Which of 9 crystals that contain boron comes to a maximum zone-centre phonon frequency without LO shift of 643 cm⁻¹, within 20 cm⁻¹, is found by calculating the candidates one after another with r2SCAN in the unnamed code.

The table below gives the volume per atom for each candidate, taken from earlier calculations.

```
candidate  structure  volume per atom (Å³)
YGa2BN4         P3m1                 11.59
InBPN           P3m1                 13.88
WB4             Immm                  8.54
AuBS2          I-42d                 16.01
B5SbAs3P         R3m                 14.15
BSbP2           P3m1                 20.33
Al2GaB3N6       P3m1                  8.33
GaBAs2           R3m                 18.12
InBO3           R-3c                 10.49
```

Among crystals that contain boron, a larger volume per atom has mostly gone together with a lower maximum zone-centre phonon frequency without LO shift in earlier results, and the search makes use of this.

The calculation for Al2GaB3N6, the first candidate, gives 1228 cm⁻¹. This is too high, so the next candidate should have a larger volume per atom: GaBAs2, with 18.12 Å³. It gives 645 cm⁻¹. The value now falls within the accepted range around the target, so this is the crystal the search was after.